**Locating a crystal with a given ionisation energy among films with (100) faces that contain arsenic**

We search 12 films with (100) faces that contain arsenic for an ionisation energy of 5.362 eV, with a tolerance of 0.060 eV, calculating one candidate at a time with PBEsol in GPAW.

The following table gives the band gap for each candidate, as found in earlier calculations.

| candidate | crystal structure | film | band gap (eV) |
|---|---|---|---|
| Sr4As2O(100) | I4/mmm | 4.8 Å | 0.75 |
| Al5As4P(100) | Imm2 | 6.0 Å | 0.22 |
| Ga5SbAs4(100) | Imm2 | 8.1 Å | 0.89 |
| Al5As3P2(100) | Imm2 | 7.9 Å | 1.19 |
| Al3SbAs2(100) | Imm2 | 4.1 Å | 1.71 |
| SrZnAsF(100) | P4/nmm | 4.1 Å | 0.90 |
| Al3BiAs2(100) | I-4m2 | 4.2 Å | 1.03 |
| LiBeAs(100) | P4/nmm | 11.2 Å | 1.16 |
| Al3In2AsP4(100) | Imm2 | 4.0 Å | 2.00 |
| Al2BSbAs2(100) | Imm2 | 7.8 Å | 0.68 |
| Al2In3As5(100) | Imm2 | 4.2 Å | 1.60 |
| Al3In2As5(100) | Imm2 | 4.1 Å | 1.74 |

For films with (100) faces that contain arsenic, previous calculations suggest that the band gap and the ionisation energy tend to rise together. We choose the next candidate on that basis. We start with Ga5SbAs4(100). Its ionisation energy is calculated to be 4.892 eV. Since the value is too low, we try LiBeAs(100), whose band gap is larger at 1.16 eV. The result is 4.162 eV. Against expectation, the result for LiBeAs(100) is further from the target. This shows that the band gap alone does not determine the outcome. We continue the search. To bring the value up, we pick a crystal with a larger band gap: Al3In2AsP4(100), at 2.00 eV. This gives 5.751 eV. A linear estimate from the last two results suggests a band gap of about 1.79 eV. Among those left, Al3In2As5(100) is nearest, with 1.74 eV. Its result is 5.452 eV. A straight line through the last two results puts the target at a band gap of about 1.66 eV. Of the remaining candidates, Al3SbAs2(100) comes nearest (1.71 eV), and it gives 5.479 eV. This result for Al3SbAs2(100) goes against the rule of thumb, moving away from the target. The band gap is evidently not the only factor, so the search goes on. To bring the value down, we pick a crystal with a smaller band gap: Al2In3As5(100), at 1.60 eV. This gives 5.353 eV. That matches the target of 5.362 eV within the tolerance, and the search is complete after six runs.